A wanted shear modulus for SnO2 (rutile): finding the right share of Sn replaced by Ge

A value of the share of Sn replaced by Ge is looked for at which the shear modulus of SnO2 (rutile) lies within 1 GPa of 88 GPa. The calculations are done in VASP with PBEsol. Runs are restricted to a fixed set of settings, namely 0, 25, 50, 75 and 100 %.

At 75 %, the first run gives 110 GPa. The result is too high, but with only one run it is not known which way the setting should be changed. A second run is therefore made at 50 %, and 95 GPa is obtained. Since the last step was in the right direction but too short, the next run is made at 25 %, further along. It gives 90 GPa. The target has not yet been reached, although the last step went the right way. A run further on, at 0 %, gives 87 GPa. The difference from the target, 88 GPa, is now within the tolerance, so the search can be ended.